At which biaxial strain in the (0001) plane does the density of ScAlO3 (R3c) come to 4.007 g/cm³, within 0.008 g/cm³? Calculations with PBEsol in VASP are used to answer this. The available settings are limited to -1.6, -0.8, 0, +0.8 and +1.6 %.

The first run, at −0.8 %, gives 4.124 g/cm³. The last result is too high. Given that stretching a crystal usually lowers its density, the search moves to 0 %. This setting yields 4.085 g/cm³. A linear estimate based on the last two runs gives roughly +1.60 %. The next run uses +1.6 %, nearest to that, and yields 4.006 g/cm³. With this result the target of 4.007 g/cm³ is met within the tolerance, after three runs in total.